The aim is to find the uniaxial strain along z that brings the pressure of ZnO (wurtzite) to -1.62 GPa, with a tolerance of 0.20 GPa. Runs were done with PBEsol in the unnamed plane-wave code. It should be kept in mind that calculations are possible at +0.6, +1.2, +1.8, +2.4 and +3 % and at no other settings.

Starting at +0.6 %, the result is -0.86 GPa. The value so far is too high. Since stretching a crystal lowers the pressure in it, the next run uses +1.8 %, which gives -2.51 GPa. A linear estimate from the last two runs puts the target at about +1.15 %. The closest setting available, +1.2 %, was used and gives -1.70 GPa. With -1.70 GPa at +1.2 %, the target of -1.62 GPa is met. In total, three runs were needed.